# A search among crystals of three elements for a given effective hole mass

Among 11 crystals of three elements, one with an effective hole mass of 1.294 mₑ (tolerance 0.060 mₑ) is sought. Candidates are calculated one after the other with PBEsol in VASP 6.6.1.

The table below gives the minimum direct gap of the candidates, as obtained in earlier calculations.

| candidate | structure | minimum direct gap (eV) |
|---|---|---|
| Na3ClO | Pm-3m | 2.070 |
| SrGa2O4 | Cc | 2.925 |
| NbInO4 | Cmmm | 2.028 |
| Ca2PF | P-3m1 | 0.418 |
| NaAgCl2 | P-3m1 | 1.477 |
| Ga4AsP3 | Cm | 1.327 |
| Na3AsSe4 | I-43m | 0.381 |
| Li6I3N | P-3m1 | 2.208 |
| Ba3SeS2 | P-3m1 | 2.053 |
| ZnGe2O5 | P-1 | 2.172 |
| VTl3Se4 | I-43m | 1.508 |

Among crystals of three elements, a larger minimum direct gap has mostly gone together with a larger effective hole mass in earlier results. The search uses this as a guide.

1. We start with Na3AsSe4, which gives 0.726 mₑ.
2. This is too low, so a crystal with a larger minimum direct gap is next: Ga4AsP3, whose minimum direct gap is 1.327 eV. It gives 0.177 mₑ.
3. This does not follow the rule of thumb: Ga4AsP3 takes the result away from the target. Other factors besides the minimum direct gap play a part, and the search goes on. Since the value is too low, the next candidate is Li6I3N, with a larger minimum direct gap of 2.208 eV. Its result is 1.151 mₑ.
4. The result lies below the target. We therefore move to a larger minimum direct gap and calculate SrGa2O4 (2.925 eV), which yields 1.346 mₑ.

It matches the target of 1.294 mₑ within the tolerance, and the search stops after four runs.